## Finding the biaxial strain in the (001) plane at which MgZn2HgSe4 (Pmm2) reaches a target in-plane stress

Calculations with PBE in VASP were used to determine the biaxial strain in the (001) plane at which MgZn2HgSe4 (Pmm2) attains an in-plane stress of 0.37 GPa, within 0.05 GPa. Within this study, runs can be made at -1, -0.5, +0.5 and +1 % and at no other setting.

We started at +1 %, which gives 0.53 GPa. At this stage the result was too high. It is known that more stretching needs more tensile stress, so +0.5 % was chosen next, giving 0.27 GPa. Between the adjacent settings +0.5 % and +1 % the result passes through the target of 0.37 GPa, yet neither falls within the tolerance. +0.5 % gives the nearest value, 0.27 GPa. Interpolating linearly, the target would be met at about +0.69 %.